## The band gap of SnPbO2 (P4mm) as a function of strain along [001] under uniaxial stress

The question for SnPbO2 (P4mm) is at which strain along [001] under uniaxial stress its band gap reaches 1.44 eV, within 0.01 eV. We answer it with GLLB-SC calculations in GPAW. The geometries entering these calculations come from an earlier relaxation with PBE+D3(BJ). Runs exist for -2, -1, 0, +1 and +2 % and for no other settings, so the question has to be answered on this grid.

We start at 0 % and obtain 1.40 eV.

Too low, then. To learn which way to go, a second run is made at +2 %, and it gives 1.50 eV.

A straight line through the last two runs reaches the target at about +0.8 %. The nearest setting available is +1 %, which gives 1.44 eV.

The result therefore meets the target of 1.44 eV within the tolerance, and we end the search.